**Locating a target formation energy within a set of crystals that contain arsenic**

Among 11 crystals that contain arsenic, we searched for one with a formation energy of -0.506 eV/atom, within 0.010 eV/atom, calculating one candidate at a time with UPET 0.3.1 at the PET-OMAD-S level. The table below gives the known mean atomic mass for all candidates.

\begin{tabular}{lrr}
\hline
candidate & structure & mean atomic mass (u) \\
\hline
AlGa2In2As5 & Imm2 & 77.1 \\
Cd2SiGeAsP3 & P1 & 61.7 \\
Al6As5P & Cm & 47.3 \\
Zn2AsBr & R3m & 71.4 \\
Li2CuAs & P6\_3/mmc & 38.1 \\
Al5GaIn2As6N2 & Cm & 57.0 \\
AlGa2In3AsP5 & P1 & 61.7 \\
Al7As3P4 & Cm & 38.4 \\
Al4Sb2AsP & R3m & 57.2 \\
Sr2Hf2Pb2As & Cc & 145.9 \\
Ga5InSbAs5 & P3m1 & 80.0 \\
\hline
\end{tabular}

Among crystals that contain arsenic, a higher mean atomic mass has mostly gone with a higher formation energy in earlier results, and the choice of candidates is guided by this.

We began with Al4Sb2AsP, whose formation energy comes out as -0.254 eV/atom.

The value lies above the target, and the next candidate, Al7As3P4, has a lower mean atomic mass of 38.4 u. It yields -0.506 eV/atom.

As this value agrees with -0.506 eV/atom within the tolerance, this is the crystal sought, and the search ends here.